For YScV2O8 (I-4), we need the biaxial strain in the (001) plane at which its strain normal to the plane comes to 1.59 % within 0.10 %. We find it with MS-PBEl runs in VASP. We can run at -1.5, -0.75, +0.75 and +1.5 % only.

A first run at +0.75 % returns −0.70 %. The value so far is too low. Since a crystal that is stretched in a plane usually gets thinner across it, the next run uses −1.5 %, which gives 1.54 %. Since this falls within the tolerance, no further run is needed.